The biaxial strain in the (0001) plane is to be found at which CuW (R-3m) has a mean nearest-neighbour distance of 2.678 Å, within 0.003 Å. Calculations are done with PBEsol in VASP. Runs are restricted to the settings -2.25, -1.5, -0.75 and 0 %.

The first run is made at −0.75 %. Result: 2.658 Å.

So far the result is too low. It is known that stretching a crystal usually moves its atoms apart. The next setting was therefore 0 %, which gave 2.678 Å.

This result lies within the tolerance, so no further runs are needed. Total: two runs.